## Finding the biaxial strain in the (001) plane that gives WMo (CsCl type) a target density

For WMo (CsCl type) we ask which biaxial strain in the (001) plane gives a density of 14.88 g/cm³ within 0.04 g/cm³. The answer comes from a series of PBEsol calculations carried out in VASP. We can only run the calculation at the following settings: -1, 0, +1 and +2 %.

The starting run at -1 % comes out at 15.15 g/cm³. At this point the value is too high. Recall that stretching a crystal usually lowers its density. Following this, we move to +1 %, which gives 14.77 g/cm³.

Fitting a straight line through the last two results gives about +0.4 %. The next run is at 0 %, as close as we can get, and it gives 14.97 g/cm³. No available setting meets the target. The neighbouring settings 0 % and +1 % bracket 14.88 g/cm³, yet neither result is within the tolerance. We keep 0 % as the closest, with 14.97 g/cm³, and note that a straight line between the two results crosses 14.88 g/cm³ at about +0.4 %.